# Screening crystals of four elements for a target minimum direct gap

Using HSE06@PBE in GPAW 26.7.0, the minimum direct gap is calculated for candidates from 12 crystals of four elements in turn until one lies within 0.10 eV of 4.05 eV. Geometries come from a prior relaxation with r2SCAN. For each candidate, the mean atomic mass is available in advance:

<table>
<tr><th>candidate</th><th>mean atomic mass (u)</th></tr>
<tr><td>Mg2PbSe2S (Cmc2_1)</td><td>74.30</td></tr>
<tr><td>Cs2YAgBr6 (Fm-3m)</td><td>94.20</td></tr>
<tr><td>HfGeSO2 (P4/mmm)</td><td>63.04</td></tr>
<tr><td>KZr2AlO6 (Pmmm)</td><td>34.45</td></tr>
<tr><td>Bi4TeSeO4 (Cmmm)</td><td>110.65</td></tr>
<tr><td>LaLuMgO4 (I4mm)</td><td>57.45</td></tr>
<tr><td>SiGe2SnO8 (C2/m)</td><td>35.00</td></tr>
<tr><td>LaMgInO4 (I4mm)</td><td>48.86</td></tr>
<tr><td>BaMgTe2O7 (Ama2)</td><td>48.08</td></tr>
<tr><td>SnPbI2F2 (P4mm)</td><td>102.95</td></tr>
<tr><td>CdPbTeSe (P3m1)</td><td>131.55</td></tr>
<tr><td>Al2GaAsP2 (P3m1)</td><td>43.43</td></tr>
</table>

The candidates are crystals of four elements. For such crystals of four elements, earlier results link a higher mean atomic mass with a smaller minimum direct gap in most cases. The choice relies on this link.

The first candidate is SiGe2SnO8, with a minimum direct gap of 3.83 eV. Since the value is below the target, a crystal with a lower mean atomic mass is chosen next. This is KZr2AlO6 (34.45 u), which gives 4.03 eV. The value falls inside the tolerance. This is the crystal the search was for.